# Screening films that contain nitrogen by electron affinity

Among 10 films that contain nitrogen, I looked for one with an electron affinity of 3.1 eV, within 0.1 eV, calculating the electron affinity with r2SCAN in the unnamed code for one candidate at a time.

The table below lists the band gap of each candidate, as known from earlier calculations.

| candidate | crystal structure | film | band gap (eV) |
|---|---|---|---|
| Sc4AlN5(100) | I4/m | 3.5 Å | 1.801 |
| AlN(110) | zinc blende | 9.3 Å | 3.148 |
| BN(10-10) | wurtzite | 4.4 Å | 5.027 |
| AlGaAsN(11-20) | P3m1 | 10.6 Å | 0.637 |
| YSc2In2N5(010) | Imm2 | 4.6 Å | 1.362 |
| Al2InN3(11-20) | P3m1 | 4.9 Å | 1.106 |
| ScN(001) | rock salt | 6.7 Å | 0.543 |
| Zn2GaNO2(100) | Cmc2_1 | 14.4 Å | 1.758 |
| Lu2YN3(010) | Immm | 7.2 Å | 0.564 |
| Si3As3N(0001) | P6_3/m | 7.7 Å | 0.793 |

In earlier results for films that contain nitrogen, the band gaps and electron affinities mostly move in opposite directions, a larger band gap going with a smaller electron affinity. I used this when choosing among the candidates. For AlN(110), the first candidate, the result was 2.7 eV. To bring the value up, the next crystal needed a smaller band gap. I took Sc4AlN5(100), with 1.801 eV, and the result was 2.2 eV. This went against the rule of thumb: with Sc4AlN5(100), the value moved further from the target. Evidently the band gap is not the only factor, and I continued. As the value was too low, I moved to Lu2YN3(010), whose band gap of 0.564 eV is smaller. It gave 2.7 eV. As the value was too low, I moved to ScN(001), whose band gap of 0.543 eV is smaller. It gave 3.1 eV. This is the crystal I was looking for, so the search ends here.